# Search over pressure for a chosen band gap of CdTe (wurtzite)

The aim was to find the pressure at which the band gap of CdTe (wurtzite) reached 0.698 eV, within 0.007 eV. Calculations with PBEsol in FLEUR were used. Runs were possible only at 0, 0.5, 1, 1.5 and 2 GPa.

A first calculation at 0 GPa returned 0.667 eV.

Run 1, at the end of the range, fell short of the target. The search therefore continued on the one remaining side with 0.5 GPa, which gave 0.702 eV.

This was within the tolerance, and the search for 0.698 eV ended after two runs.